The Poisson's ratio of AlN (wurtzite) should come to 0.2421, within 0.0050. The share of Al replaced by B that achieves this is sought with PBEsol in Quantum ESPRESSO. Runs are possible only at 0, 50, 75 and 100 %.

A first calculation at 75 % returns 0.2103. The value falls short of the target. To find the direction, a second run is made at 0 %. Result: 0.2532. Results at 0 % and 75 % bracket the target. The next run is at 50 %, in between, giving 0.2397. That is within the tolerance of the target, so the search ends.